We look for the crystal among 12 crystals that contain magnesium whose band gap is 4.11 eV, within 0.07 eV, and calculate the band gap of one candidate at a time with mBJ in VASP. Before these calculations, the crystal structures had been relaxed with r2SCAN. For every candidate, the mean atomic mass is available beforehand and appears in the table below.

| candidate | mean atomic mass (u) |
|---|---|
| Mg3Bi2 (P-3m1) | 98.17 |
| Mg2ZrHfO6 (P4/mmm) | 41.43 |
| MgZnCdO3 (Cm) | 41.68 |
| MgSe (R3m) | 51.64 |
| MgZn4CdO6 (Cm) | 41.19 |
| MgZnO2 (R-3m) | 30.42 |
| NaMgAlO3 (C2/c) | 20.38 |
| Mg3ZnCd2O6 (P1) | 38.26 |
| Mg2GaAgSe2S2 (Pmn2_1) | 56.03 |
| MgZnO2 (I-42d) | 30.42 |
| MgZn2CdO4 (Pm) | 41.43 |
| MgZnMo2O8 (P2) | 34.13 |

For crystals that contain magnesium, earlier results link a higher mean atomic mass to a smaller band gap in most cases, and the search relies on this link.

A calculation for Mg3ZnCd2O6, the first candidate, yields 3.09 eV. To raise the result, the next candidate is NaMgAlO3, whose mean atomic mass of 20.38 u is lower. It gives 4.97 eV. Too high, so we pick a crystal with a higher mean atomic mass. The choice is MgZnO2 (R-3m), at 30.42 u, which gives 4.14 eV. This matches the target of 4.11 eV, and the search stops after three runs.